Task: find the strain along [111] under uniaxial stress that brings the volume per atom of AlN (zinc blende) to 10.68 Å³ (tolerance 0.01 Å³). Method: PBEsol, program: Quantum ESPRESSO 7.5. Runs can be carried out at 0, +0.8, +1.6 and +2.4 % and at no other setting.

The first run, at 0 %, gives 10.50 Å³. The last result is too low, and stretching a crystal usually gives it more volume. Accordingly, +0.8 % is tried next. It yields 10.56 Å³. From the last two runs, a straight line puts the target near +2.40 %. Taking the closest setting, +2.4 %, gives 10.68 Å³. The deviation from the target 10.68 Å³ is within the tolerance. The search ends here.